In this example we search 15 crystals of space group P-4m2 that contain arsenic for one with a lattice parameter a of 3.769 Å, within 0.030 Å. Each candidate's lattice parameter a is calculated in turn with PBE+D3(BJ) in CP2K.

The table below lists the mean atomic mass of each candidate, which is already known.

```
candidate,mean atomic mass (u)
GaInAs2,83.6
ZnGeAs2,72.0
GaAlAs2,61.6
Al2SbAs,62.7
CdSnAs2,95.2
Al4As3P,45.5
Ga2SbAs,84.0
B2SbAs,54.6
B2AsN,27.6
Ga2AsP,61.3
AlBAs2,46.9
In4SbAsP2,89.7
InBAs2,68.9
In2SbAs,106.6
Ga4As3P,66.8
```

We can use earlier results for crystals of space group P-4m2 that contain arsenic here: those with a higher mean atomic mass mostly have a larger lattice parameter a, so this guides the choice. Our first calculation is for In2SbAs, and it gives 4.488 Å. Too high. Following the rule of thumb, we move to a lower mean atomic mass and try InBAs2 (68.9 u), which gives 3.751 Å. This is within the tolerance, so this crystal is the one we were looking for.